Adjusting pressure to reach a set density for AlGa2InSb4 (Pmm2)

At which pressure does the density of AlGa2InSb4 (Pmm2) come to 5.75 g/cm³, within 0.03 g/cm³? This is determined by calculations with r2SCAN in VASP 6.6.1. Only 0, 2, 4 and 6 GPa are available as settings for the runs.

A first run at 0 GPa gives a value of 5.22 g/cm³. Status: the value is too low. It is known that pressure raises the density. Setting 2 GPa lies on the side this indicates, and its result is 5.41 g/cm³. Fitting a straight line to the last two results puts the target near 5.6 GPa. A run at 6 GPa, the nearest available setting, yields 5.74 g/cm³. The search ends here, since the result is close enough to the target. Total: three runs.